Setting the mean nearest-neighbour distance of Ta3Nb2C5 (Immm) by adjusting the share of C replaced by Si

For Ta3Nb2C5 (Immm), I determine with PET-MAD-S 1.6 calculations in UPET 0.3.1 the share of C replaced by Si at which the mean nearest-neighbour distance comes to 2.5591 Å within 0.0200 Å. I could only run calculations at 0, 40, 60 and 100 %, so the answer is restricted to these settings.

A first calculation at 40 % results in 2.2768 Å. The value so far falls short of the target. To find the right direction, I make a second run at 0 % and find 2.2228 Å. As the last step moved away from the target, the next run is at 60 %, on the other side. The result is 2.3321 Å. The last step helped but did not go far enough. A run further on, at 100 %, yields 2.5479 Å. This is close enough to 2.5591 Å to meet the tolerance, and I stopped there.